The volume per atom of MgRh2O4 (spinel) should come to 11.22 Å³, within 0.02 Å³. I search over the biaxial strain in the (111) plane, with PBEsol in VASP. Runs are possible at -1, 0, +1 and +2 % only.

First run, at 0 %: 11.06 Å³. I need to correct a value that is too low. Given that stretching a crystal usually gives it more volume, the setting to try is +1 %. It yields 11.16 Å³. A straight line through the last two runs reaches the target at about +1.6 %. The nearest setting available is +2 %, which gives 11.26 Å³. I found no setting within the tolerance. Between the neighbours +1 % and +2 % the result passes 11.22 Å³, at about +1.6 % if I draw a straight line. The nearer of the two is +2 %, with 11.26 Å³.